# Finding the strain along [0001] under uniaxial stress that gives TiCrC2 (R-3m) a chosen volume per atom

We want to find the strain along [0001] under uniaxial stress at which TiCrC2 (R-3m) has a volume per atom of 8.88 Å³, give or take 0.01 Å³. To get there we run PBEsol calculations in the unnamed plane-wave code. The list of possible settings is short: -3.6, -2.4, -1.2 and 0 %. Nothing outside that list can be run.

At 0 %, our first calculation comes out at 8.93 Å³.

Here the physics tells us where to go: stretching a crystal usually gives it more volume. Our value is too high, so we step to -1.2 % and get 8.88 Å³. That falls within the tolerance, so we are done.